Picking a crystal from the crystals that contain indium by its shear modulus

I want to find which of 9 crystals that contain indium has a shear modulus of 20.29 GPa, within 3.00 GPa. I calculate the shear modulus for one candidate at a time with PBE in the unnamed code. Here is the mean nearest-neighbour distance of each candidate, as known from earlier work:

| candidate | structure | mean nearest-neighbour distance (Å) |
|---|---|---|
| Al3GaIn2As6 | P3m1 | 2.5133 |
| GaIn2Sb2P | P3m1 | 2.6487 |
| ScGaInN3 | C2/m | 2.1953 |
| Y2InPb5 | I4/mmm | 3.4202 |
| In2O3 | R-3c | 2.1557 |
| AlInO3 | R32 | 1.9908 |
| GaInS3 | R3c | 2.4371 |
| In2PO5 | P-1 | 1.7862 |
| LiY6In | P-6m2 | 3.3901 |

Previous results for crystals that contain indium link a larger mean nearest-neighbour distance with a lower shear modulus in most cases, and I choose the next candidate with that in mind. I started with In2O3 and got 59.31 GPa. To bring the value down I chose GaIn2Sb2P, whose mean nearest-neighbour distance of 2.6487 Å is larger. Its result is 24.24 GPa. Too high. I moved to LiY6In, whose mean nearest-neighbour distance is larger (3.3901 Å), and got 20.10 GPa. This is within tolerance, so the search ends here after three runs.